The question here is what strain along [0001] under uniaxial stress brings the band gap of GeBi2Te4 (R-3m) to 0.594 eV, to within 0.005 eV. Calculations with revTPSS in VASP answer it. All structures come from an earlier relaxation with r2SCAN+rVV10. The runs are limited to the following settings: -1.5, -1, -0.5 and 0 %.

Run 1 at 0 % comes out at 0.702 eV.

The value from the first run is too high, and that run used the end setting of the range. So the only settings worth trying are on the opposite side. With −1 % the result is 0.628 eV.

A straight line through the last two runs reaches the target at about −1.46 %. The nearest available setting is −1.5 %, which gives 0.592 eV.

That is within the tolerance, so the search stops here.